At what share of Ti replaced by V does the net spin moment per atom of TiO2 (Pbca) come to 0.118 μB within 0.010 μB? I determined this with r2SCAN calculations in the unnamed code. The available runs cover 37.5, 50, 87.5 and 100 % and nothing in between.

The first run, at 100 %, gives 0.333 μB.

My first run used a setting at one end of the available range, and the value came out too high. That left only the settings on one side. I ran 87.5 % next, and it gave 0.292 μB.

Drawing a straight line through the last two results puts the target at about 34 %. At 37.5 %, the nearest setting I can use, the result is 0.125 μB.

This result meets the target within the tolerance, and three runs were enough.